A value of the biaxial strain in the (0001) plane is sought for which Li4NCl (R-3m) has a band gap of 1.707 eV, within 0.007 eV. The band gap is calculated with WC using FLEUR. Prior to these calculations, all structures were relaxed using PBEsol. Only the settings -3, -2, -1 and 0 % can be used for runs.

The search is begun at -3 %, where 1.568 eV is found.

At the outermost setting used in the first run, the value came out too low, which leaves only the settings on one side. Of these, -1 % is taken next and gives 1.663 eV.

A linear estimate from the last two results places the target near -0.1 %. The closest setting available is 0 %, which yields 1.703 eV.

The tolerance is met, and no further runs are needed. In all, three runs were made.

All runs are summarised in the following table, in chronological order.

```
strain (%)  band gap (eV)
-3                  1.568
-1                  1.663
0                   1.703
```